**Search among crystals that contain aluminium for a given formation energy**

A search is made among 13 crystals that contain aluminium for a formation energy of −0.426 eV/atom, within 0.100 eV/atom. One candidate at a time is calculated, with PBE in Quantum ESPRESSO 7.5. Earlier calculations give the following values of volume per atom for the candidates.

| candidate | structure | volume per atom (Å³) |
|---|---|---|
| Hf4AlN3 | P6_3/mmc | 13.8 |
| AlGaO3 | Cm | 10.3 |
| La2AlGaO6 | R-3 | 11.7 |
| TiAlN2 | R3m | 11.5 |
| AlGaCu2Se4 | I-4 | 22.4 |
| Hf4AlNi4Sn | P4/m | 16.6 |
| NbAlO4 | C2/m | 12.1 |
| AlGa5N6 | P3m1 | 11.6 |
| Al6PN5 | Cm | 12.1 |
| Al2NiRu | Heusler | 12.8 |
| AlIn2AsN4 | I-42m | 14.4 |
| YSc3Al2N6 | P3m1 | 11.0 |
| AlGa2As3 | P3m1 | 23.7 |

Among crystals that contain aluminium, a larger volume per atom has mostly gone with a higher formation energy in earlier results. The choice is guided by this.

First candidate: Al2NiRu. Result: −0.664 eV/atom. The result is too low, so a crystal with a larger volume per atom is taken next: Hf4AlN3, with 13.8 Å³. It gives −1.416 eV/atom. For Hf4AlN3, the result went the wrong way, contrary to expectation from the volume per atom. Other factors evidently play a part. The search is continued. Since the last value falls short of the target, a candidate with a larger volume per atom is chosen. Hf4AlNi4Sn (16.6 Å³) gives −0.574 eV/atom. Too low. Next comes AlGaCu2Se4, whose volume per atom is larger (22.4 Å³). Result: −0.548 eV/atom. To bring the result up, AlGa2As3 is calculated next, with a larger volume per atom of 23.7 Å³. It gives −0.394 eV/atom. The crystal sought has been found.